Screening band gaps of crystals of space group Cm

This entry looks for a band gap of 4.11 eV, to within 0.20 eV, among 13 crystals of space group Cm, calculating one candidate at a time with HSE06@PBE in GPAW. Relaxation of the structures was done separately, with r2SCAN, ahead of these runs. The mean atomic mass of each candidate is already known and is listed below.

<table>
<tr><th>candidate</th><th>mean atomic mass (u)</th></tr>
<tr><td>Pb2SeS</td><td>131.4</td></tr>
<tr><td>Mg3ZnS4</td><td>33.3</td></tr>
<tr><td>AlGa3B2N6</td><td>28.5</td></tr>
<tr><td>Al3GaIn2Sb6</td><td>92.6</td></tr>
<tr><td>CdHgS2</td><td>94.3</td></tr>
<tr><td>LaAl2Bi5O12</td><td>71.5</td></tr>
<tr><td>Y2SiGeO7</td><td>35.5</td></tr>
<tr><td>Si5Ge3Sn2</td><td>59.6</td></tr>
<tr><td>Cd6TeSe2S3</td><td>88.0</td></tr>
<tr><td>AlGa7N8</td><td>39.2</td></tr>
<tr><td>Al5GaP4N2</td><td>29.7</td></tr>
<tr><td>Al5In2As6P</td><td>60.4</td></tr>
<tr><td>TaNbO5</td><td>50.6</td></tr>
</table>

Within crystals of space group Cm, earlier results mostly pair a higher mean atomic mass with a smaller band gap. The selection follows this. First candidate: Cd6TeSe2S3, with a band gap of 1.20 eV. With the value too low, AlGa7N8 comes next for its lower mean atomic mass of 39.2 u, and it gives 3.41 eV. The result lies below the target, so the search moves to a lower mean atomic mass. AlGa3B2N6, at 28.5 u, gives 4.12 eV. That matches the target within tolerance, and the search ends with this crystal.